**Finding the biaxial strain in the (11-20) plane that gives CuCN (P6mm) the wanted effective hole mass**

For CuCN (P6mm), we search for the biaxial strain in the (11-20) plane that gives an effective hole mass of 2.113 mₑ within 0.020 mₑ, calculating each setting with r2SCAN in VASP 6.6.1. Keep in mind that calculations are available only at -1.2, 0, +1.2 and +2.4 %, so the answer has to be one of these settings.

A first run at 0 % gives 2.155 mₑ.

Too high. To learn which direction helps, we make a second run at -1.2 % and obtain 2.079 mₑ.

Neither -1.2 % nor 0 % gives a result within the tolerance, although the target of 2.113 mₑ lies between them and they are adjacent settings. The closest result is the one for -1.2 %, namely 2.079 mₑ. A straight-line estimate between the two places the target at about -0.7 %.